## Zn2TeSe (P3m1): locating the biaxial strain in the (10-10) plane that yields a chosen mean nearest-neighbour distance

Target for this series: a mean nearest-neighbour distance of 2.5225 Å for Zn2TeSe (P3m1), within 0.0020 Å, by adjusting the biaxial strain in the (10-10) plane. Calculations are done with PBE in VASP. Calculations could be carried out only at the following settings: -2, -1, 0, +1 and +2 %.

At -2 %, the result was 2.5110 Å. The present result is too low, and because stretching a crystal usually moves its atoms apart, the appropriate side of the range is clear. The next run, at 0 %, returned 2.5364 Å. A linear estimate from the last two results places the target near -1.1 %. The run at -1 %, the closest setting available, gave 2.5233 Å. This result falls within the accepted tolerance around the target of 2.5225 Å. No further setting was tested.